### Band gap of ZrPbS3 (Pnma) as a function of share of Zr replaced by Hf

Which share of Zr replaced by Hf gives ZrPbS3 (Pnma) a band gap of 0.939 eV within 0.004 eV? Calculations with WC in Quantum ESPRESSO answer this. Structure relaxation had been done beforehand with LDA. Runs are restricted to 0, 25, 50, 75 and 100 %, with no intermediate settings possible.

We start at 100 % and obtain 1.011 eV.

Too high a value from the first run, made at the outermost setting, leaves one side to search. Running 50 % next yields 0.939 eV. This is within the tolerance, so the search ends after two runs.